Here the task is to find the pressure that brings the lattice parameter a of KLaHfNbO6 (F-43m) to 8.055 Å, with a tolerance of 0.004 Å. The runs are done with PBEsol in VASP 6.6.1. For this question I work with the settings 0, 1.5, 3 and 4.5 GPa only, because those are the ones at which a run can be done.

Starting at 3 GPa, I find 8.046 Å. So far the result is too low, and I know that pressure usually shortens the lattice parameters. That points me to 1.5 GPa. It gives 8.066 Å. Between 1.5 GPa and 3 GPa there is no further setting to try, and the target 8.055 Å lies between their results. Neither result is within the tolerance. I take 3 GPa as the closest, giving 8.046 Å, and estimate by a straight line that 2.3 GPa would hit the target.